Among 12 crystals of three elements, we are looking for one whose elastic constant C44 is 57 GPa, to within 3 GPa. Each candidate is calculated in turn with PBE in the unnamed code. The table below gives the volume per atom for each candidate, taken from earlier calculations.

| candidate | structure | volume per atom (Å³) |
|---|---|---|
| AlInO3 | R3m | 11.24 |
| Li2PtSb | F-43m | 16.08 |
| TiAlIr2 | P4/mmm | 14.54 |
| AlNi6Sn2 | P-62m | 13.60 |
| Ta2SiC | P4/mmm | 14.15 |
| VAgO3 | Fd-3m | 12.39 |
| Zn2CuAu | Heusler | 14.71 |
| AuRhSn2 | P-3m1 | 21.29 |
| MgZn2Se3 | P3m1 | 24.66 |
| BaCa4Si3 | P4/mmm | 30.22 |
| Zr3Ge3N8 | R-3m | 12.21 |
| Cr3InN4 | Pm-3m | 10.26 |

For crystals of three elements, earlier results point to an opposite trend: a larger volume per atom mostly means a lower elastic constant C44. That trend guides our choice. Our first calculation is for Zr3Ge3N8, with a result of 83 GPa. That is too high, so next we take a crystal with a larger volume per atom: Li2PtSb, whose volume per atom is 16.08 Å³. It gives 57 GPa. This is the crystal that meets the target, found after two runs.